### Identifying a crystal with the required effective hole mass among crystals of three elements

The aim is to identify which of 9 crystals of three elements has an effective hole mass of 1.3 mₑ, within 0.1 mₑ. The effective hole mass is calculated for one candidate at a time, using PBE+D3 in SIESTA. The crystal structures used in these calculations had previously been relaxed with PBEsol. The minimum direct gap of each candidate is known from earlier calculations and is listed below.

```
candidate  structure  minimum direct gap (eV)
AlGa3O6           R3                     3.48
Ga8AsP7           Cm                     1.02
Ge2SiN4       P2_1/m                     2.89
Ga3AsP2         P3m1                     1.34
Zn5SeS4          R3m                     1.97
GaAlAs2         P3m1                     0.88
NaBS2         P2_1/c                     2.05
Ba2CaAs2      Cmc2_1                     1.03
Ge3SnO8         Immm                     0.98
```

Among crystals of three elements, a larger minimum direct gap has mostly been found together with a larger effective hole mass in earlier results, and the search is directed accordingly. Ba2CaAs2 is taken as the first candidate. The calculated effective hole mass is 0.5 mₑ. The value lies below the target. The search therefore moves to NaBS2, whose minimum direct gap of 2.05 eV is larger, and obtains 0.8 mₑ. This is too low, so a crystal with a larger minimum direct gap is chosen next: Ge2SiN4, with a minimum direct gap of 2.89 eV. It gives 1.3 mₑ. This crystal meets the criterion, and no further candidates need to be examined.